The aim here is to find the biaxial strain in the (0001) plane at which CaMg2Sb2 (P-3m1) has a basal-plane lattice thermal conductivity at 300 K of 4.37 W/(m K), to within 0.06 W/(m K). The runs were done with PET-OMat-S in UPET. Bear in mind that we can only look at 0, +1, +2 and +3 %, since those are the settings for which runs can be done here.

The search begins at +1 %, which gives 4.02 W/(m K).

The result lies below the target. To learn which way to move, a second run was made at +2 %, and it gives 3.64 W/(m K).

From the last two runs, a linear estimate places the target at about +0.1 %. At 0 %, the closest available setting, the result is 4.35 W/(m K).

This is within the tolerance of the target, so the search stops here after three runs.